For CaCl2 (fluorite), we look for the biaxial strain in the (001) plane that brings the minimum direct gap to 6.17 eV, allowing a deviation of 0.01 eV, and we do so by running HSE06+D3(BJ) calculations in VASP. Before these calculations were made, the crystal structures had been relaxed with a different method, PBEsol. The only settings at which we can run the calculation are 0, +1, +2 and +3 %.

Our first run is made at 0 % and returns 6.28 eV. A value that is too high at an end of the range tells us which way to go, since settings exist on one side only. The next step is +1 %, and this run gives 6.23 eV.

Fitting a straight line to the last two points, we expect the target at about +2.2 %, so the next run is at +2 %, the nearest available setting. It yields 6.17 eV. Since this is within the tolerance of the target, the search ends at this point.